## Finding the pressure that gives GaAlP2 (P3m1) a set density

The pressure is sought at which the density of GaAlP2 (P3m1) comes to 3.34 g/cm³ (tolerance 0.01 g/cm³). Method: SCAN in GPAW. Runs can be made at 0, 2, 4 and 8 GPa only.

At 0 GPa: 3.21 g/cm³. The value is too low. Since pressure raises the density, the next setting is 2 GPa, which gives 3.28 g/cm³. The last two runs, joined by a straight line, point to about 3.7 GPa. At 4 GPa, the closest available, the result is 3.34 g/cm³. This is within the tolerance of the target, so the search ends.